Strain along [0001] under uniaxial stress needed for the target volume per atom of AlNi4As3 (P-6m2)

The task is to find the strain along [0001] under uniaxial stress giving AlNi4As3 (P-6m2) a volume per atom of 13.88 Å³, to within 0.01 Å³. Runs are done with PET-MAD-S 1.6 in UPET. The available settings are limited to -1.5, -1, -0.5 and 0 %.

We start at -1.5 % and obtain 13.79 Å³. So far the result is too low, and stretching a crystal usually gives it more volume. The search therefore moves to -1 %, giving 13.82 Å³. The last two runs, joined by a straight line, point to about 0.00 %. The nearest setting available is 0 %, which gives 13.88 Å³. The result meets the target of 13.88 Å³ within tolerance, and the search is complete.